Runs with r2SCAN in GPAW are used to find the biaxial strain in the (001) plane at which CsSnBrCl2 (P4/mmm) reaches a band gap of 1.10 eV. A deviation of up to 0.02 eV is accepted. We can run at 0, +1, +2 and +3 %. No other settings are possible.

First run: at 0 %, the value is 0.67 eV. The first run sat at the edge of the available settings. Its value came out too low. All remaining candidates lie on one side, and +1 % is next. It yields 0.82 eV. By a linear estimate, the target lies at about +2.9 %. The next run is at +3 %, the nearest available setting. It yields 1.10 eV. This result meets the target. The search stops after three runs.